Here the task is to find, among 14 crystals that contain lutetium, a crystal whose band gap is 3.5 eV, with a tolerance of 0.2 eV. Each candidate is calculated separately with r2SCAN, running VASP.

Each candidate comes with a known mean atomic mass, given in this table.

```json
[
  {"candidate": "LuV2BiO8", "structure": "I-4", "mean atomic mass (u)": 51.15},
  {"candidate": "Ba2LuNbO6", "structure": "Fm-3m", "mean atomic mass (u)": 63.85},
  {"candidate": "LuNiSb", "structure": "half-Heusler", "mean atomic mass (u)": 118.47},
  {"candidate": "Lu3InPt3Sn2", "structure": "Amm2", "mean atomic mass (u)": 162.49},
  {"candidate": "LuInCu2", "structure": "Heusler", "mean atomic mass (u)": 104.22},
  {"candidate": "LuCd", "structure": "CsCl type", "mean atomic mass (u)": 143.69},
  {"candidate": "LuAg2", "structure": "I4/mmm", "mean atomic mass (u)": 130.24},
  {"candidate": "LaLuBiP", "structure": "R3m", "mean atomic mass (u)": 138.46},
  {"candidate": "LaLuAl2O6", "structure": "Pm", "mean atomic mass (u)": 46.38},
  {"candidate": "LuGa3", "structure": "Cu3Au type", "mean atomic mass (u)": 96.03},
  {"candidate": "Lu2MgTiO6", "structure": "P4/mmm", "mean atomic mass (u)": 51.81},
  {"candidate": "Lu2Hf2O7", "structure": "Fd-3m", "mean atomic mass (u)": 74.45},
  {"candidate": "LuScTa2O8", "structure": "Cm", "mean atomic mass (u)": 59.15},
  {"candidate": "LaLuYScO6", "structure": "R3", "mean atomic mass (u)": 54.37}
]
```

Earlier results for crystals that contain lutetium show that those with a higher mean atomic mass mostly have a smaller band gap. I use this to guide my choice.

The first candidate is LaLuBiP. It gives 0.0 eV. The result is too low. The next candidate should have a lower mean atomic mass, so I take LuScTa2O8, with 59.15 u, and obtain 4.2 eV. A straight line through the last two results puts the target at a mean atomic mass of about 72.37 u. Of the crystals left, Lu2Hf2O7 comes nearest, at 74.45 u, and it gives 3.2 eV. From a linear estimate based on the last two results, the target should lie near a mean atomic mass of 69.86 u. The closest remaining candidate is Ba2LuNbO6 (63.85 u). It gives 3.5 eV. That is within the tolerance, so this is the crystal I was looking for.